Target maximum zone-centre phonon frequency without LO shift in crystals of space group P-4m2: candidate search

Search among 15 crystals of space group P-4m2 for a maximum zone-centre phonon frequency without LO shift of 409 cm⁻¹, within 20 cm⁻¹. Method: PBEsol in VASP 6.6.1, one candidate per run. Previously calculated volumes per atom of the candidates are as follows.

| candidate | volume per atom (Å³) |
|---|---|
| FeCoN2 | 9.201 |
| Hg2TeSe | 31.740 |
| In3AgAs2Se2 | 27.810 |
| Ga3InAs4 | 24.009 |
| Al2Ga2Sb3N | 23.691 |
| AlInB2N4 | 8.966 |
| Al3InAs2P2 | 22.806 |
| LiAgSnN2 | 13.764 |
| Si5Ge3 | 20.939 |
| ZrHf3O8 | 10.866 |
| Sn2NCl | 21.041 |
| GaAl3As4 | 22.878 |
| In6SbAs2P3 | 27.773 |
| ScGaCuC2 | 13.048 |
| SiSn2Pb | 32.006 |

For crystals of space group P-4m2, earlier results indicate that maximum zone-centre phonon frequencies without LO shift mostly fall as volumes per atom rise. Candidates are chosen accordingly. The search begins with Ga3InAs4, which gives 262 cm⁻¹. Below target. Si5Ge3, whose volume per atom is smaller at 20.939 Å³, gives 475 cm⁻¹. The last two results, joined by a straight line, place the target near a volume per atom of 21.890 Å³. Sn2NCl, with 21.041 Å³, is closest of those left. Result: 437 cm⁻¹. A candidate with a larger volume per atom should bring the value down. The next one is Al3InAs2P2, whose volume per atom is 22.806 Å³, and it gives 418 cm⁻¹. Al3InAs2P2 meets the target of 409 cm⁻¹ with 418 cm⁻¹, after four runs.